**Pressure as a control parameter for the volume per atom of Mo (bcc)**

This section determines which pressure brings the volume per atom of Mo (bcc) to 15.72 Å³ within 0.02 Å³, using PBE in ABINIT. Calculations are available only at 0, 1.5, 3 and 6 GPa.

Beginning at 0 GPa, the calculation returns 15.81 Å³.

It is known that pressure lowers the volume per atom. Given a result that is too high, the search continued with 1.5 GPa, which gave 15.72 Å³. The result is close enough to 15.72 Å³ to lie within the tolerance, so the search stops here.